Among 14 crystals of space group R3m, one with an effective hole mass of 0.162 mₑ, within 0.040 mₑ, is sought. The effective hole mass is calculated for one candidate after another with PBEsol in Quantum ESPRESSO. The candidates are listed below together with their minimum direct gap, taken from earlier calculations.

| candidate | minimum direct gap (eV) |
|---|---|
| HfGeO3 | 3.607 |
| BaCaTi2O6 | 2.309 |
| AlGa3InP5 | 1.093 |
| MgZn4O5 | 0.919 |
| AlGa4As3P2 | 0.870 |
| Al3InAs2P2 | 1.620 |
| MgZn2BeS4 | 2.641 |
| Al7Sb3As4 | 0.486 |
| ZrHfSn2O6 | 2.630 |
| Si5Ge9 | 0.545 |
| AlGa3P4 | 1.702 |
| AlCdSbSe | 0.400 |
| ScAl2Ga2N5 | 2.572 |
| Mg5TeS4 | 1.079 |

The choice is guided by earlier results for crystals of space group R3m, in which those with a larger minimum direct gap mostly have a larger effective hole mass. Al7Sb3As4 is calculated first and yields 0.256 mₑ. As the value is too high, AlCdSbSe is calculated next, its minimum direct gap being smaller at 0.400 eV. The result is 0.153 mₑ. The target value of 0.162 mₑ is reached with this crystal, after two runs in total.